Control of the volume per atom of LiMoPO5 (Pnma) by biaxial strain in the (100) plane

At which biaxial strain in the (100) plane does the volume per atom of LiMoPO5 (Pnma) reach 10.87 Å³, within 0.02 Å³? We answer this with LDA calculations in the unnamed code. The accessible settings are restricted to -0.5, 0, +0.5 and +1 %.

We begin at 0 % and obtain 10.75 Å³. The result so far is too low. Given that stretching a crystal usually gives it more volume, +0.5 % is run next and yields 10.84 Å³.

Moving further in the same direction, to +1 %, yields 10.93 Å³. The search ends without a match. The target of 10.87 Å³ falls between the results for +0.5 % and +1 %, adjacent settings, yet neither is within tolerance. The nearest is +0.5 % (10.84 Å³). Interpolating linearly, the target would be reached at about +0.67 %.

Below, each run is listed in the order in which it was made.

```
strain (%)  volume per atom (Å³)
0                          10.75
0.5                        10.84
1                          10.93
```